We want the biaxial strain in the (001) plane at which GeC (rock salt) has an in-plane stress of -11.9 GPa. A deviation of up to 1.0 GPa is acceptable. The calculations use PET-OMat-S in UPET. Only the settings -3, -1.5, +1.5 and +3 % are open to us.

The first run, at -1.5 %, gives -5.5 GPa. At this point the value is too high. A known fact helps here: more stretching needs more tensile stress. It points the search toward -3 %. The value for -3 % is -11.7 GPa. This falls within the tolerance. No further runs are needed.